**Matching a target maximum zone-centre phonon frequency without LO shift within crystals of space group Imm2**

I looked for a crystal among 11 crystals of space group Imm2 whose maximum zone-centre phonon frequency without LO shift is 585.56 cm⁻¹, allowing 30.00 cm⁻¹ either way, using PET-OMat-S in UPET on one candidate at a time.

For reference, here is the mean nearest-neighbour distance of every candidate from earlier calculations.

```json
[
  {"candidate": "TaNbAl2O8", "mean nearest-neighbour distance (Å)": 1.92},
  {"candidate": "GaIn2As2P", "mean nearest-neighbour distance (Å)": 2.51},
  {"candidate": "Ge5SnPb4", "mean nearest-neighbour distance (Å)": 2.75},
  {"candidate": "Sc3CoB2C2", "mean nearest-neighbour distance (Å)": 1.92},
  {"candidate": "TiVWN3", "mean nearest-neighbour distance (Å)": 2.07},
  {"candidate": "Sn2Pb3Te3Se2", "mean nearest-neighbour distance (Å)": 3.11},
  {"candidate": "Ga5As4N", "mean nearest-neighbour distance (Å)": 2.29},
  {"candidate": "Ta5NbC3N3", "mean nearest-neighbour distance (Å)": 2.12},
  {"candidate": "CuAuSn2", "mean nearest-neighbour distance (Å)": 2.68},
  {"candidate": "TiTaNbN3", "mean nearest-neighbour distance (Å)": 2.15},
  {"candidate": "Ga5Sb4N", "mean nearest-neighbour distance (Å)": 2.41}
]
```

Among crystals of space group Imm2, a larger mean nearest-neighbour distance has mostly gone with a lower maximum zone-centre phonon frequency without LO shift in earlier results, so I let that guide which candidate to try. My first calculation is for GaIn2As2P. The result is 305.19 cm⁻¹. The value falls short, so the next candidate is TiTaNbN3, with the smaller mean nearest-neighbour distance of 2.15 Å. I get 565.23 cm⁻¹. So this is the one, found after two runs.